Using GPAW with r2SCAN, we determine the share of Sb replaced by As at which the lattice parameter a of GeBiSbSe4 (single layer) comes to 3.9838 Å, allowing a tolerance of 0.0050 Å. Runs are limited to 0, 33.3, 66.7 and 100 %, and no intermediate settings are available.

The first run, at 0 %, gives 4.0221 Å. A value that is too high at the outermost setting leaves only one direction for the search. The next run therefore used 66.7 %, and the value obtained was 3.9741 Å. The runs at 0 % and 66.7 % fall on either side of the target, so we continue at 33.3 %, between them, and find 3.9974 Å. The settings 33.3 % and 66.7 % are neighbours, and their results bracket the target of 3.9838 Å. Neither result is within the tolerance, so no setting satisfies the search. The best available is 66.7 %, which gives 3.9741 Å, while a linear estimate places the target at about 53 %.